For LaS (rock salt), I look for the biaxial strain in the (001) plane that brings the in-plane stress to 2.27 GPa, with a tolerance of 0.40 GPa. Each run is an r2SCAN calculation in the unnamed code. The settings at which I am able to carry out runs are -2, -1, +1 and +2 %.

I begin at +2 %, which gives 3.90 GPa.

My result is too high at this point. Since more stretching needs more tensile stress, the next setting should be +1 %. It gives 2.09 GPa.

That meets the tolerance, and the search is complete.

An interpolation between the runs suggests that exactly 2.27 GPa corresponds to about +1.10 %.